Searching crystals that contain selenium for a target density

Question: which of 15 crystals that contain selenium has a density of 7.359 g/cm³, within 0.100 g/cm³? The density is calculated one candidate at a time with rVV10 in the unnamed plane-wave code. Each candidate's mean atomic mass is known in advance, as follows:

| candidate | structure | mean atomic mass (u) |
|---|---|---|
| WMoSe4 | P3m1 | 99 |
| Ge4Te2SeS | Pm | 82 |
| GeSe2 | Pa-3 | 77 |
| Sn3Se2S4 | P-3m1 | 71 |
| V3WTe4Se4 | P3m1 | 97 |
| Pt3SnSe4S4 | P2/m | 96 |
| Ti2Se2C | I4/mmm | 53 |
| Sc2GeSe4 | R3m | 68 |
| ZrTiSe2S4 | Pm | 53 |
| Ga2TeSe | R3m | 87 |
| Zr2TeSe2S | P3m1 | 83 |
| Ge4SnTe4Se | R3m | 100 |
| H2Se6C7 | P-1 | 37 |
| ZrSnSe2S2 | P3m1 | 72 |
| Pt3PbSe4S4 | P2/m | 103 |

Earlier results for crystals that contain selenium show that those with a higher mean atomic mass mostly have a higher density. This guides the choice of the next candidate. The first candidate is Zr2TeSe2S. Its density comes out as 5.186 g/cm³. The result is too low. Moving to a higher mean atomic mass, Pt3PbSe4S4 at 103 u gives 7.852 g/cm³. Drawing a straight line through the last two results gives about 99 u for the mean atomic mass. Of those left, WMoSe4 (99 u) is nearest: 7.826 g/cm³. The result is too high. Moving to a lower mean atomic mass, Pt3SnSe4S4 at 96 u gives 7.339 g/cm³. This crystal is the one that was looked for, and the search ends.